# The lattice parameter c of SrTiN2 (P4/nmm) as a function of the pressure

To determine the pressure at which SrTiN2 (P4/nmm) attains a lattice parameter c of 7.517 Å, within 0.020 Å, a series of PBEsol calculations was carried out in Quantum ESPRESSO 7.5. Only the settings 0, 5, 10, 15 and 20 GPa can be examined, as the runs are restricted to these values.

A first run at 0 GPa produces 7.645 Å. Because pressure usually shortens the lattice parameters, a result that is too high points to the side of the range where 10 GPa lies, and the run at that setting gave 7.418 Å.

From the last two runs, a linear estimate puts the target at roughly 5.6 GPa. The closest setting that can be used is 5 GPa, where the value is 7.522 Å. This lies within the tolerance, and the search ended there.